Which of the 10 crystals that contain scandium reaches a formation energy of -1.13 eV/atom, within 0.09 eV/atom? The candidates are calculated in turn with PBEsol, using VASP.

The following table gives the mean nearest-neighbour distance of the candidates, as obtained in earlier calculations.

| candidate | structure | mean nearest-neighbour distance (Å) |
|---|---|---|
| Sc4Ni3PdSb4 | P-43m | 2.63 |
| YScGaAu | P-42m | 2.97 |
| Sc2InN3 | Amm2 | 2.14 |
| Sc2HfSiO7 | Cm | 1.82 |
| ScReC2 | P6_3/mmc | 2.17 |
| ScGaAgPt | F-43m | 2.76 |
| Sr2ScBiO6 | R-3 | 2.17 |
| Sc2Al2GaSb5 | Imm2 | 2.69 |
| Sc4CuRu3 | Im-3m | 2.75 |
| Y3ScIn2N6 | Pmmm | 2.35 |

Among crystals that contain scandium, a larger mean nearest-neighbour distance has mostly been found together with a higher formation energy in earlier results. The search makes use of this.

Starting with Sc4Ni3PdSb4, the formation energy is found to be -0.97 eV/atom.

This is too high, so a crystal with a smaller mean nearest-neighbour distance is chosen next: Y3ScIn2N6, with a mean nearest-neighbour distance of 2.35 Å. It gives -1.19 eV/atom.

This crystal is therefore the one that was sought, and the search ends here.